For MgSiN2 (R3m), the question is which share of N replaced by C gives a lattice parameter c of 16.263 Å within 0.030 Å. Each run is a PET-OMat-S calculation in UPET. The entries for this crystal cover 0, 7.14, 12.5 and 25 % and no other settings.

First run: 0 %, giving 15.985 Å.

A value below the target at the end of the range leaves only one direction open. The run with 12.5 % comes next and gives 16.260 Å. This is within the tolerance of the target, and the search ends after two runs.